Which of 12 crystals that contain boron has a volume per atom of 13.1 Å³, within 0.6 Å³? The volume per atom is calculated for one candidate at a time, with r2SCAN in the unnamed plane-wave code.

Known beforehand is the mean atomic mass of each candidate:

| candidate | mean atomic mass (u) |
|---|---|
| IrB2 (P6_3/mmc) | 71.28 |
| In3BAs2P2 (R3m) | 70.88 |
| AlCu2BSe4 (I-4) | 60.10 |
| B6SbN5 (Cm) | 21.39 |
| NbV2BC2 (P3m1) | 38.27 |
| AlInB2P4 (Amm2) | 35.91 |
| Hf4In2BO (P-3m1) | 121.30 |
| In2B3As2P3 (R3m) | 50.48 |
| Al2GaB3As6 (P3m1) | 50.47 |
| GaBP2 (P-3m1) | 35.62 |
| In2BSb3 (P-3m1) | 100.95 |
| LaNiBN (P4/nmm) | 55.60 |

Among crystals that contain boron, a higher mean atomic mass mostly goes with a larger volume per atom. Earlier results show this. We use it to pick the next candidate.

For AlCu2BSe4, the first candidate, the calculation gives 19.2 Å³. That is too high. So a crystal with a lower mean atomic mass comes next: B6SbN5, whose mean atomic mass is 21.39 u. It gives 8.1 Å³. The linear estimate is a mean atomic mass of about 38.83 u. Nearest among the rest is NbV2BC2, with 38.27 u. Its result is 10.0 Å³. Too low. We move to a higher mean atomic mass and pick LaNiBN (55.60 u). The result is 13.0 Å³. This is within the tolerance. It is the crystal we were looking for.